### Search among crystals of space group Imm2 by Young's modulus

Among 10 crystals of space group Imm2, the aim is a Young's modulus of 48 GPa within 5 GPa. Candidates are calculated one after another with MACE-MPA-0+D3(BJ) in MACE.

The table below lists the volume per atom of each candidate, taken from earlier calculations.

```
candidate     volume per atom (Å³)
Al3As2P                      21.83
Cd4HgTe5                     35.15
In2BP3                       20.16
AlGa2SbAs2                   24.66
Al2GaB2As5                   18.72
Mg2Zn2SiSnO8                 10.76
ScGa2N3                      12.27
CdHg4Te5                     35.30
In5Sb2As2P                   30.25
Zn4CdTeSe4                   24.98
```

For crystals of space group Imm2, earlier results point to a trend: a larger volume per atom mostly comes with a lower Young's modulus. The choice of candidates follows it.

The first candidate is Al3As2P, with a Young's modulus of 101 GPa. With the value above the target, In5Sb2As2P is tried next for its larger volume per atom of 30.25 Å³. The result is 49 GPa. The target of 48 GPa is met within the tolerance by this crystal, and no further candidates are needed.